Target: a volume per atom of 8.382 Å³ ± 0.010 Å³ for Si3GeO8 (C2/m). Setting varied: biaxial strain in the (001) plane. Method: rigid-ion Morse in LAMMPS 22 Jul 2025. Runs are available only at -2.4, -1.6, -0.8 and 0 %.

Run 1 at 0 %: 8.610 Å³. The current value is too high, and stretching a crystal usually gives it more volume. This points to -0.8 % as the next setting. It gives 8.531 Å³.

A linear estimate from the last two runs puts the target near -2.31 %. The closest setting available is -2.4 %, and it yields 8.375 Å³. The run at -2.4 % gives 8.375 Å³, which meets the target. In total, three runs were needed.